## Searching crystals that contain tantalum for a wanted longitudinal speed of sound

Using PET-OMat-S in UPET, the longitudinal speed of sound was calculated for one candidate at a time, to find which of 12 crystals that contain tantalum reaches 4.5 km/s, within 0.1 km/s.

The volume per atom of each candidate is known from earlier calculations and listed below.

| candidate | structure | volume per atom (Å³) |
|---|---|---|
| Ta8Ni3Pt | I4_122 | 16.2 |
| ZrTiTa2Si4 | Pmmm | 16.2 |
| Ta3V2CrC6 | P-6 | 10.9 |
| Ta8NiPt3 | P422 | 17.2 |
| TiTaO4 | Pnc2 | 11.4 |
| TaMoN | P3m1 | 13.0 |
| TaGe2B | P3m1 | 17.4 |
| TaCo2Mo | Cmmm | 13.5 |
| TaTe4 | P4/mcc | 30.0 |
| Ta3Nb2 | I4/mmm | 18.3 |
| TiTaSi2Ge2 | C2 | 15.4 |
| TaNbRu6 | P4/mmm | 14.8 |

The choice is guided by earlier results for crystals that contain tantalum. In these, crystals with a larger volume per atom mostly have a lower longitudinal speed of sound.

1. Starting with Ta3V2CrC6, the calculated longitudinal speed of sound is 6.4 km/s.
2. The result lies above the target. We therefore moved to a larger volume per atom and tried Ta3Nb2 (18.3 Å³), which gives 4.0 km/s.
3. A straight line through the last two results puts the target at a volume per atom of about 16.8 Å³. Of the crystals left, Ta8NiPt3 comes nearest (17.2 Å³), and it gives 4.5 km/s.

That matches the target of 4.5 km/s, and the search ends with this crystal.